Locating a wanted substitution energy among bismuth-doped crystals

Calculations with PET-OMat-S+D3(BJ) in UPET 0.3.1 are used to search 12 bismuth-doped crystals for one whose substitution energy comes to 6.9 eV, allowing a deviation of 0.2 eV, with one candidate calculated at a time.

For each of the candidates, the change in volume per atom is known from previous calculations, as summarised in the table that follows.

```
candidate,crystal structure,defect,change in volume (%)
SrSc2O4,Cmcm,"Bi-doped, cell of 42 atoms",2.597
Sb2AsS2,C2/m,"Bi-doped, cell of 30 atoms",2.379
W4SeS7,P3m1,"Bi-doped, cell of 36 atoms",1.845
KMgAs,P4/nmm,"Bi-doped, cell of 24 atoms",3.920
Cd2HgTe2S,P3m1,"Bi-doped, cell of 24 atoms",0.424
Mo4TeSe3S4,P3m1,"Bi-doped, cell of 36 atoms",2.406
WMo3Se6S2,Cm,"Bi-doped, cell of 24 atoms",4.861
TiSnF8,Cmmm,"Bi-doped, cell of 40 atoms",5.178
ZnSnP2,I-42d,"Bi-doped, cell of 32 atoms",1.117
HfSnS4,P-3m1,"Bi-doped, cell of 24 atoms",1.874
Si3Ge3N8,P-6,"Bi-doped, cell of 28 atoms",3.723
Ga2TeSe,R3m,"Bi-doped, −1.2% biaxial strain in the (0001) plane, cell of 28 atoms",0.378
```

Previous results for bismuth-doped crystals suggest a common trend: where the change in volume per atom is larger, the substitution energy is mostly higher as well, and the search draws on this.

Starting with Bi-doped KMgAs, the calculation gives a substitution energy of 2.5 eV. The result lies below the target, so the next candidate should have a larger change in volume per atom. This is Bi-doped TiSnF8, whose change in volume per atom is 5.178 %, and it yields 6.9 eV. This crystal thus meets the target of 6.9 eV, which concludes the search.